We want to find the biaxial strain in the (001) plane at which the volume per atom of KLi4NbO5 (P-1) reaches 11.280 Å³, within 0.030 Å³. We answer this with calculations using PBEsol in VASP. Only the following settings are possible for the runs: -1.5, 0, +1.5 and +3 %.

At 0 %, the first run gives 10.802 Å³.

The value so far is too low. We know that stretching a crystal usually gives it more volume. So the next run used +3 %. It gave 11.277 Å³. This is within the tolerance, and the search is finished.